### Finding a crystal with a set band gap among crystals with the cubic perovskite structure

Out of 13 crystals with the cubic perovskite structure, we want the one with a band gap of 10.40 eV within 0.30 eV. The band gap comes from G0W0@LDA calculations in ABINIT, done candidate by candidate. We did not relax the structures again here. They come from an earlier relaxation with PBE.

Each candidate's mean atomic mass is known in advance and given below.

| candidate | mean atomic mass (u) |
|---|---|
| CaSiO3 | 23.2 |
| NaMgF3 | 20.9 |
| TlCdCl3 | 84.6 |
| SrTiO3 | 36.7 |
| KCdCl3 | 51.6 |
| RbCdCl3 | 60.8 |
| CaTiO3 | 27.2 |
| RbMgF3 | 33.4 |
| SrSnO3 | 50.9 |
| CaLiF3 | 20.8 |
| CsPbBr3 | 116.0 |
| KMgF3 | 24.1 |
| LiCdF3 | 35.3 |

Earlier results for crystals with the cubic perovskite structure show that those with a higher mean atomic mass mostly have a smaller band gap. We use this to guide the choice among the candidates.

We begin with LiCdF3 and obtain 3.95 eV. Too low. The next candidate is CaLiF3, with a lower mean atomic mass of 20.8 u, and it gives 10.59 eV. That meets the target of 10.40 eV within the tolerance, and the search stops here.